# Ag (fcc): the biaxial strain in the (110) plane required for a prescribed density

For Ag (fcc), we searched for the biaxial strain in the (110) plane yielding a density of 10.46 g/cm³ within 0.02 g/cm³, with each run calculated at the EAM level in LAMMPS. Runs can be carried out only at -1.5, -0.75, 0, +0.75 and +1.5 %, with no intermediate settings.

The search starts at +0.75 % with a result of 10.38 g/cm³.

With the current value too low, the choice of the next setting follows from the fact that stretching a crystal usually lowers its density. Accordingly, 0 % is calculated next and yields 10.47 g/cm³.

This value is within the tolerance, so the search ends after two runs.

Interpolated between the runs, the setting giving precisely 10.46 g/cm³ lies at about +0.083 %.